Finding the biaxial strain in the (001) plane that gives Si3Ge3N8 (C2) the in-plane stress we want

The question here is simple: which biaxial strain in the (001) plane gives Si3Ge3N8 (C2) an in-plane stress of −4.0 GPa, to within 0.8 GPa? We answer it step by step with PBEsol calculations in Quantum ESPRESSO 7.5. Only the following settings are available for the runs: -1.6, -0.8, +0.8 and +1.6 %.

We begin at +1.6 %, which gives 7.3 GPa. At the moment the value is too high. It helps to recall that more stretching needs more tensile stress. Following this, we choose +0.8 %, and the result is 3.8 GPa. Fitting a straight line to the last two runs puts the target at about −0.98 %. Running at the nearest available setting, −0.8 %, we obtain −3.9 GPa. This is near enough to −4.0 GPa, so we stop after three runs.